The band gap of Cs6Cl4O (R-3c) as a function of biaxial strain in the (0001) plane

The aim is to determine at which biaxial strain in the (0001) plane the band gap of Cs6Cl4O (R-3c) reaches 2.12 eV, within 0.01 eV. This is addressed with calculations at the PW91 level in VASP. All calculations used structures that had previously been relaxed with PBE. Calculations are available only at -2, -1, 0, +1 and +2 %.

The search begins at 0 %, where the result is 2.08 eV. The value is lower than the target. To establish which way to proceed, a second calculation is performed at +2 %, which yields 2.01 eV. On a linear estimate from the last two points, the target would be met at about -1.1 %. A run at -1 %, the nearest setting available, gives 2.12 eV. With this result inside the tolerance, the search is complete after three runs.